The workflow varies the strain along [100] under uniaxial stress for Mg5ZnO6 (C2/m). It stops when the calculated volume per atom is within 0.008 Å³ of 9.342 Å³. All runs use PBEsol in VASP. Only the settings -3.6, -2.4, -1.2 and 0 % are available for runs.

The starting setting is 0 %. The calculated value there is 9.399 Å³.
The current value is too high. It is known that stretching a crystal usually gives it more volume. The search therefore moves to -1.2 %, which gives 9.345 Å³.
The result matches the target of 9.342 Å³ within the tolerance. No further runs are needed.